### Dependence of the ionisation energy of SnS2 (CdI2 type) on the number of layers

This section determines the number of layers that brings the ionisation energy of SnS2 (CdI2 type) to 6.91 eV, to within 0.01 eV, using PBE+D3 as implemented in CP2K 2026.2. Calculations are available only at the settings 1, 2, 3 and 5 layers.

The search begins at 1 layer, where the result is 7.09 eV. First run: extreme setting, value too high. Only the settings on one side remain, so 3 layers comes next. Result: 6.91 eV. This is close enough to the target of 6.91 eV, and the search stops.